Which of these 11 crystals of space group C2 has a band gap of 5.35 eV, to within 0.20 eV? To find out, we calculate the band gap for one candidate at a time, using HSE06@PBE in GPAW. These calculations did not relax the structures themselves. The structures had already been relaxed with LDA.

The table below lists the mean atomic mass of each candidate, which is already known:

```
candidate      mean atomic mass (u)
Si2SnO6                       30.10
Hf3Ge3N8                      61.82
Si3SnO8                       27.58
Ca2MgCdSi4O12                 26.06
HfSi2Ge3N8                    40.33
Zn2Cd4Te4SeS                 100.15
ZrHf2Si2SnO12                 45.28
Hf2SiGe3N8                    51.07
Si3Ge3N8                      29.59
CdHg5Te6                     156.75
LaYTa2O8                      59.81
```

When we choose among the candidates, a pattern from earlier results helps. In crystals of space group C2, those with a higher mean atomic mass mostly have a smaller band gap.

1. Our first choice is HfSi2Ge3N8, and the calculation gives 3.32 eV.
2. Too low. So the next pick has a lower mean atomic mass. Ca2MgCdSi4O12, with 26.06 u, gives 6.18 eV.
3. A straight line through the last two results puts the target at a mean atomic mass of about 30.20 u. Of the candidates left, Si2SnO6 comes nearest, with 30.10 u, and it gives 5.35 eV.

This falls within the tolerance, so the search is complete after three runs, and this crystal is our answer.